Among 13 crystals that contain phosphorus, we seek one whose effective electron mass is 0.6 mₑ, to within 0.1 mₑ. Each candidate is calculated in turn with WC, using SIESTA. For each candidate, the band gap has already been calculated. The table gives these values.

```
candidate    structure  band gap (eV)
TaPO5           P4/nmm           3.54
Ag6AsPO6            R3           1.58
Al5Sb4P           Imm2           0.71
CaMg2BiP          P3m1           0.60
GaAlP2           P-4m2           1.47
Al2Ga3InP6        P3m1           0.95
Ag3PO3             R3c           1.31
TaNbP2O10         P4mm           3.08
Ga3CuP2Se2       P-4m2           0.42
CaCdPF          P4/nmm           1.33
TaPO5             C2/c           3.55
Al7Sb2As2P3        R3m           0.31
Al4Sb3P          P-43m           0.86
```

Among crystals that contain phosphorus, a larger band gap has mostly gone together with a larger effective electron mass in earlier results. We use this tendency to choose among the candidates. The first candidate is Al5Sb4P. Its effective electron mass comes out as 0.4 mₑ. The result falls short of the target. We therefore turn to Ag3PO3, whose band gap is larger at 1.31 eV, and obtain 0.5 mₑ. The result matches the target of 0.6 mₑ within the tolerance, so this is the crystal we were looking for.